An electron affinity of 3.44 eV, within 0.05 eV, is sought among 11 films that contain zinc. The electron affinity of each candidate is obtained separately from a PBEsol calculation in GPAW. For each candidate the band gap is already known from earlier calculations, and these values are collected in the following table.

| candidate | crystal structure | film | band gap (eV) |
|---|---|---|---|
| ZnPbPF(100) | P4/nmm | 7.9 Å | 1.16 |
| Zn2BeSeS2(010) | Imm2 | 11.1 Å | 2.59 |
| ZnBe2CdTe3Se(010) | Cm | 8.2 Å | 2.11 |
| Zn3BeSeS3(11-20) | P3m1 | 5.6 Å | 2.62 |
| MgZn2SnO4(010) | – | 11 Å, Sn at the surface | 2.03 |
| MgZnCdO3(11-20) | P3m1 | 8.3 Å | 1.20 |
| ZnSe(110) | – | 8 Å, Se at the surface | 1.90 |
| ZnSiAs2(110) | I-42d | 7.9 Å | 0.54 |
| Mg5ZnO6(100) | – | 13 Å, Mg at the surface | 3.20 |
| MgZnTe2(11-20) | R3m | 4.4 Å | 2.61 |
| MgZnHgS3(11-20) | P3m1 | 4.0 Å | 2.75 |

Earlier results for films that contain zinc point to a tendency for the electron affinity to be smaller when the band gap is larger, and the search makes use of this. The crystal ZnSe(110) comes first, and its electron affinity turns out to be 3.80 eV. Since the result lies above the target, the next candidate should have a larger band gap. The crystal ZnBe2CdTe3Se(010), with 2.11 eV, gives 3.43 eV. This meets the target of 3.44 eV within the tolerance, so this crystal is the match, after two runs.